We look among 9 crystals of two elements for a minimum optical phonon frequency of 85 cm⁻¹, within 4 cm⁻¹. The minimum optical phonon frequency is computed for a single candidate at a time, using PBEsol in GPAW. The volume per atom of every candidate is already known from earlier calculations. Here they are.

```
candidate,structure,volume per atom (Å³)
AgPt3,Cu3Au type,15.3
TiZn3,Fm-3m,14.1
ZnP2,Pna2_1,19.4
Hf2Au,I4/mmm,19.9
Ni2Ge3,P-3m1,14.4
VH2,fluorite,6.1
HgPb,WC type,26.7
Y2O3,P-3m1,13.2
Li5Al4,P-3m1,15.9
```

Among crystals of two elements, a larger volume per atom mostly goes with a lower minimum optical phonon frequency, according to earlier results. The search uses this to pick the next candidate. VH2 comes first. It gives 1203 cm⁻¹. Too high. Hf2Au has a larger volume per atom, namely 19.9 Å³, so it comes next. It gives 87 cm⁻¹. This crystal is the one that was sought, and the search stops.